Which of these 9 crystals that contain zinc comes to a volume per atom of 17.17 Å³ within 0.50 Å³? Candidates are taken one at a time, with LDA calculations in the unnamed plane-wave code.

Known values of mean atomic mass for all candidates:

```
candidate,structure,mean atomic mass (u)
Zn5CdS2O4,P3m1,47.29
MgZnAl4O8,F-43m,23.26
Zn4TeSe2S,I-42m,72.39
ZnAl2O4,spinel,26.19
ZnGa,P4/mmm,67.55
Mn3ZnS4,Pm-3m,44.80
MgZnO2,P-4m2,30.42
Sr3ZnFe2O6,P4/mmm,44.66
MgZn4CdSe6,P3m1,72.67
```

For crystals that contain zinc, earlier data show a larger volume per atom mostly accompanying a higher mean atomic mass. That trend informs which candidate comes next. We begin with ZnGa. Its volume per atom is calculated as 15.64 Å³. As the result is below the target, the next candidate should have a higher mean atomic mass. MgZn4CdSe6, at 72.67 u, comes out at 23.04 Å³. Linear estimate from the last two results: a mean atomic mass of about 68.61 u. The closest remaining candidate is Zn4TeSe2S, at 72.39 u, which gives 21.99 Å³. Left the search there after three runs. On present results and the search rule, the wanted mean atomic mass lies between 67.55 u and 72.39 u, but no candidate left untried comes within those bounds. The nearest miss was ZnGa at 15.64 Å³.